**Matching a target ionisation energy within a set of films that contain yttrium**

We want to find, among 14 films that contain yttrium, one with an ionisation energy of 4.31 eV (within 0.07 eV). Each candidate is calculated in turn using r2SCAN in VASP.

Earlier calculations give the band gap for every candidate, listed below.

| candidate | crystal structure | film | band gap (eV) |
|---|---|---|---|
| YCrO3(001) | Pnma | 7.8 Å | 1.27 |
| YGaIn2N4(010) | Cm | 3.6 Å | 1.78 |
| YSc2InN4(100) | I4/mmm | 7.0 Å | 1.39 |
| YSc2AlInN5(010) | Imm2 | 6.9 Å | 1.33 |
| YCN(010) | C2/m | 3.7 Å | 0.22 |
| PaYO4(110) | I4_1/amd | 3.8 Å | 3.41 |
| Ba2YTaO6(110) | Fm-3m | 11.9 Å | 2.85 |
| RbYS2(11-20) | R-3m | 4.1 Å | 3.49 |
| YScO3(010) | P2_1/m | 7.5 Å | 3.83 |
| Y2Si2O7(010) | P2_1/c | 10.8 Å | 4.77 |
| YAuO2(10-10) | P6_3/mmc | 12.2 Å | 3.01 |
| KYS2(11-20) | R-3m | 10.1 Å | 2.42 |
| CsYHgSe3(110) | Cmcm | 12.2 Å | 2.34 |
| LaY3O6(11-20) | P3m1 | 5.6 Å | 3.05 |

To choose the next candidate, it helps that for films that contain yttrium a larger band gap has mostly gone with a higher ionisation energy in earlier results.

I started with YScO3(010), whose ionisation energy comes out as 5.03 eV. This is too high. Going to a smaller band gap leads to Ba2YTaO6(110), at 2.85 eV, which gives 5.39 eV. The rule of thumb fails for Ba2YTaO6(110), whose result is further off. The band gap is only part of the picture, so the search continues. Since the result is too high, I moved to a crystal with a smaller band gap, namely YCrO3(001) (1.27 eV), which gives 4.59 eV. The linear estimate from the last two results is a band gap of roughly 0.72 eV. YCN(010), with 0.22 eV, is the closest of those left, and its result is 4.31 eV. So this is the one, and the search ends after four runs.